For Mg2ZnCdO4 (Pm), find the share of O replaced by S at which the lattice parameter b comes to 3.807 Å within 0.030 Å. Each run is a calculation with LDA in SIESTA. Runs can be done only at 0, 25, 50, 75 and 100 %.

A first calculation at 100 % yields 3.966 Å.

Result of the first run: too high, at an extreme setting. That leaves the settings on one side only. Next: 75 %, which gives 3.817 Å.

That result is close enough to the target of 3.807 Å, and the search stops after two runs.